Which of 11 crystals of three elements has an electronic permittivity of 3.54, within 0.30? The electronic permittivity is calculated for one candidate at a time with PBE in Quantum ESPRESSO 7.5. Earlier calculations provide the minimum direct gap for every candidate, as shown below.

| candidate | minimum direct gap (eV) |
|---|---|
| LiNbS2 (P6_3/mmc) | 1.56 |
| TiSiO4 (F-43m) | 4.25 |
| YAlN2 (R-3m) | 2.14 |
| YAuO2 (P6_3/mmc) | 2.77 |
| CsLiI2 (P-3m1) | 3.51 |
| RbZnF3 (cubic perovskite) | 4.86 |
| ZnGa2Se4 (I-4) | 1.39 |
| Al2InP3 (Pmm2) | 1.60 |
| ScSbO4 (Cmmm) | 1.44 |
| NaAgCl2 (R-3m) | 2.57 |
| HfPbO3 (P4mm) | 2.68 |

Earlier results for crystals of three elements show that those with a larger minimum direct gap mostly have a lower electronic permittivity, which guides the choice of candidates.

The first calculation, of ZnGa2Se4, yields 7.73. The value is too high. HfPbO3 is calculated next, because its minimum direct gap of 2.68 eV is larger. The result is 5.91. A straight line through the last two results puts the target at a minimum direct gap of about 4.36 eV. Of those left, TiSiO4 comes nearest (4.25 eV) and gives 2.60. From the last two results, a linear estimate gives a minimum direct gap of about 3.80 eV. The closest candidate left is CsLiI2 (3.51 eV), which gives 3.40. This crystal is therefore the one sought, and the search ends.